Among 16 crystals that contain germanium, one with a longitudinal speed of sound of 3.486 km/s, within 0.200 km/s, is sought. Candidates are calculated one at a time with SevenNet-l3i5+D3(BJ) in SevenNet 0.13.0.

Earlier calculations give the mean nearest-neighbour distance of each candidate, as listed below.

| candidate | mean nearest-neighbour distance (Å) |
|---|---|
| Hf2SiGeO8 (I-4) | 1.791 |
| Ge2SnO6 (C2) | 1.783 |
| SiGe2Sn3N8 (Cm) | 1.975 |
| GeCO4 (F-43m) | 1.433 |
| ZrGeO4 (I4_1/amd) | 1.823 |
| Li2CdGeSe4 (I-42m) | 2.440 |
| Li8GeO6 (R-3) | 1.910 |
| HfZn2GeO6 (R3) | 1.949 |
| NbRhGe (half-Heusler) | 2.571 |
| Ge3Sn3N8 (Imm2) | 2.009 |
| CdGeO3 (R-3c) | 1.987 |
| Si2GeSnO8 (Pm) | 1.839 |
| CeCuGeH (P-3m1) | 2.132 |
| Co4SiGe3 (R3) | 2.341 |
| Cd4SiGeO8 (P2/m) | 1.993 |
| Zn2GePbP4 (I-4) | 2.378 |

Among crystals that contain germanium, a larger mean nearest-neighbour distance mostly goes with a lower longitudinal speed of sound, according to earlier results. The choice of candidate follows this.

1. The first calculation, for HfZn2GeO6, gives 6.469 km/s.
2. Too high, so the search moves to a larger mean nearest-neighbour distance. Li2CdGeSe4, at 2.440 Å, gives 3.511 km/s.

It is therefore the crystal that was sought, and no further candidates need checking.